We looked among 15 films that contain aluminium for one whose minimum direct gap came to 2.518 eV, within 0.070 eV, calculating one candidate after another with PBE in VASP 6.6.1.

The mean nearest-neighbour distance of the candidates had been calculated before, and the values appear in the table below.

| candidate | crystal structure | film | mean nearest-neighbour distance (Å) |
|---|---|---|---|
| AlGa2P2N(010) | Cm | 3.7 Å | 2.0028 |
| Al2AsP(11-20) | P3m1 | 7.9 Å | 2.3708 |
| Al2SbAs(100) | P-4m2 | 19.1 Å | 2.5578 |
| ScAlGaN3(010) | Imm2 | 8.8 Å | 2.0869 |
| Al2O3(001) | C2/m | 22.0 Å | 1.7892 |
| Al5Sb2P3(11-20) | R3m | 8.2 Å | 2.4205 |
| Al5SbAs3P(010) | Imm2 | 8.2 Å | 2.4543 |
| Al5Ga5As6P4(11-20) | – | 10 Å, P at the surface | 2.4205 |
| Al6SbAs4P(010) | Cm | 12.3 Å | 2.4509 |
| Al4InAs2P3(11-20) | R3m | 4.0 Å | 2.3573 |
| AlAgSeS(010) | Cc | 8.3 Å | 2.3691 |
| Al2Ga3As3P2(11-20) | R3m | 6.0 Å | 2.4150 |
| AlGa4SbAs4(100) | Imm2 | 4.1 Å | 2.4515 |
| Al4SbAs3(010) | Cm | 10.4 Å | 2.4903 |
| ScAlO3(001) | C2/m | 12.8 Å | 1.9330 |

Previous calculations on films that contain aluminium had shown a tendency for the minimum direct gap to be smaller when the mean nearest-neighbour distance was larger. That tendency guided which candidate came next. The search began with Al6SbAs4P(010), which gave 1.280 eV. The result fell short, so a crystal with a smaller mean nearest-neighbour distance came next. ScAlGaN3(010), at 2.0869 Å, gave 1.917 eV. With the result too low, the next pick was ScAlO3(001), whose mean nearest-neighbour distance was smaller at 1.9330 Å. It gave 4.018 eV. The last two points, on a straight line, placed the target at a mean nearest-neighbour distance of about 2.0429 Å. Among those left, AlGa2P2N(010) with 2.0028 Å came closest. Its result was 2.544 eV. The match was close enough to 2.518 eV, and the search among the crystals ended with this one.